The pressure at which H2C3S2 (P2_1/c) reaches a target maximum zone-centre phonon frequency without LO shift

At which pressure does the maximum zone-centre phonon frequency without LO shift of H2C3S2 (P2_1/c) come to 3267 cm⁻¹, within 2 cm⁻¹? Calculations with r2SCAN+D3(BJ) in the unnamed plane-wave code are used to answer this. Calculations are available only at the following settings: 0, 1.5, 3, 4.5 and 6 GPa.

The first run, at 4.5 GPa, gives 3259 cm⁻¹. Too low so far. To find out which way to move, a second run is made at 3 GPa, and it yields 3248 cm⁻¹. Drawing a straight line through the last two results gives about 5.6 GPa for the target. The run is made at 6 GPa, the nearest available setting, and yields 3267 cm⁻¹. This value is acceptable, being within the tolerance, and the search concludes with three runs in all.

The table below lists every run described above, in the order in which it was carried out.

| pressure (GPa) | max. phonon at Γ, no LO shift (cm⁻¹) |
|---|---|
| 4.5 | 3259 |
| 3 | 3248 |
| 6 | 3267 |